**Tuning the pressure to reach a chosen lattice parameter a for CuPd (CsCl type)**

We wanted to find the pressure at which the lattice parameter a of CuPd (CsCl type) came to 2.983 Å, within 0.005 Å, and answered this with PBE calculations in VASP. Only 0, 5, 10 and 20 GPa were open to calculation, so the answer had to be chosen from among these values.

At 0 GPa, the first calculation gave 3.015 Å. At this stage the value was too high. It is known that pressure usually shortens the lattice parameters. The search therefore continued with 5 GPa, and the result was 2.985 Å. This fell within the tolerance, so the search was complete after two runs.